Our goal was a mean nearest-neighbour distance of 2.847 Å, within 0.005 Å, for Cs2Se3 (Cmc2_1). The question was which share of Cs replaced by K gave this, and we found out by calculation with PBE in VASP. We restricted ourselves to 0, 25, 50, 75 and 100 %, because no calculations could be carried out at any other setting.

As a starting point we chose 100 %. The result was 2.793 Å. We had started at one end of the range, and the result there was already too low. Because no setting lay further out on that side, the search could only continue in the other direction. The next run used 50 % and returned 2.845 Å. Since this was close enough to the target of 2.847 Å, no further runs were needed.